**A search over share of Mg replaced by Hg for a given lattice parameter a in MgCdSeS (P3m1)**

To see at which share of Mg replaced by Hg MgCdSeS (P3m1) attains a lattice parameter a of 4.1795 Å, within 0.0030 Å, we run a sequence of calculations with PBEsol in VASP 6.6.1. It is worth stating the constraint explicitly: the only settings available for runs are 0, 25, 50, 75 and 100 %.

The first run, at 75 %, gives 4.2117 Å. The result lies above the target, and one run alone does not tell us the direction. At 100 % we get 4.2337 Å. From a linear estimate based on the last two runs, the target should lie near 38 %. The run at 50 %, as close as the settings allow, gives 4.1979 Å. A linear estimate from the last two runs puts the target at roughly 24 %. The nearest setting is 25 %, which gives 4.1806 Å. The result is close enough to the target of 4.1795 Å, and no further runs are needed.